Finding the biaxial strain in the (001) plane that gives YNi2B2C (I4/mmm) the wanted c-axis Drude plasma energy

The question here is at which biaxial strain in the (001) plane the c-axis Drude plasma energy of YNi2B2C (I4/mmm) reaches 4.618 eV, within 0.030 eV. Calculations with r2SCAN in the unnamed code are used to answer it. Only the settings -3, -2, -1 and 0 % can be used for the calculations.

A first run at 0 % gives 4.365 eV. The starting setting sat at the edge of what is available, and the value it produced is too low. That leaves only settings on one side. Running -2 % next gives 4.818 eV.

Drawing a straight line through the last two results gives about -1.1 % for the target. The closest setting that can be run is -1 %. It gives 4.615 eV. The value falls within the tolerance of the target, which completes the search in three runs.

For reference, all runs are collected in the following table in the order they were made.

```
strain (%)  c-axis Drude plasma energy (eV)
0                                     4.365
-2                                    4.818
-1                                    4.615
```